This search looks for the biaxial strain in the (110) plane at which ZrO2 (P4_2/nmc) reaches a density of 5.98 g/cm³, within 0.01 g/cm³. I ran the calculations with PBE in VASP 6.6.1. The available settings are limited to -0.75, 0, +0.75 and +1.5 %, and I have no runs at any other value.

The first run, at +0.75 %, gave 5.84 g/cm³.

The last value was too low. Because stretching a crystal usually lowers its density, I chose -0.75 % for the next run, and it gave 5.98 g/cm³. The result lies within the tolerance of the target, so no further runs are needed.